At which biaxial strain in the (0001) plane does CuCl (wurtzite) have a mean nearest-neighbour distance of 2.2585 Å? Tolerance 0.0040 Å. Runs use PBEsol in GPAW. Settings are limited to -3, -1.5, 0, +1.5 and +3 %. Other values cannot be run.

Run 1, at 0 %, gives 2.2834 Å. The result is too high. From physics, stretching a crystal usually moves its atoms apart. So the search goes to -3 %. It gives 2.2407 Å.

By a straight line through the last two points, the target lies at about -1.7 %. The run at -1.5 %, the closest setting available, gives 2.2609 Å. This meets the target of 2.2585 Å. Done after three runs.